Using rigid-ion Morse in LAMMPS, we determine at which biaxial strain in the (001) plane the density of Ca2ZnO3 (Immm) comes to 4.366 g/cm³, within 0.010 g/cm³. The runs were limited to 0, +1.2, +2.4 and +3.6 %, and any answer has to be chosen from among these settings.

A first calculation at +2.4 % yields 4.255 g/cm³. The value so far is too low. Since stretching a crystal usually lowers its density, the next setting to try is 0 %, which gives 4.397 g/cm³.

With the target bracketed by the runs at 0 % and +2.4 %, the next setting is +1.2 %, between them. This gives 4.326 g/cm³. Here the target falls in a gap. The results for the neighbouring settings 0 % and +1.2 % lie on either side of 4.366 g/cm³, and neither is within the tolerance. The nearest is 0 %, which gives 4.397 g/cm³. A linear estimate between the two places the target at roughly +0.5 %.